### Crystals that contain molybdenum: search by formation energy

Problem: which of 11 crystals that contain molybdenum has a formation energy of -0.24 eV/atom within 0.02 eV/atom? The formation energy is calculated one candidate at a time with SevenNet-0+D3(BJ) in SevenNet. Values of mean nearest-neighbour distance for the candidates, from earlier calculations:

```
candidate          mean nearest-neighbour distance (Å)
WMoS4 (P-6m2)                                    2.406
Mo2Se3S (C2/m)                                   2.470
WMoSe2S2 (P3m1)                                  2.452
MoTeSe (P-6m2)                                   2.629
Mo4TeSe7 (Pm)                                    2.546
WMoTe4 (Cm)                                      2.716
WMoSe4 (Amm2)                                    2.532
W2Mo2TeSe7 (P3m1)                                2.553
Mo2TeSe3 (P-3m1)                                 2.569
MoS2 (P6_3/mmc)                                  2.402
WMo3S8 (Pmm2)                                    2.404
```

Among crystals that contain molybdenum, a larger mean nearest-neighbour distance has in earlier results mostly gone with a higher formation energy. The choice of candidates follows this rule. Calculation begins with MoS2, which gives -1.04 eV/atom. The value is below the target, which calls for a larger mean nearest-neighbour distance. MoTeSe, at 2.629 Å, gives -0.52 eV/atom. The result falls short of the target. The next candidate has a larger mean nearest-neighbour distance: WMoTe4 (2.716 Å), giving -0.25 eV/atom. The tolerance is met, and this crystal is the one looked for. The search took three runs.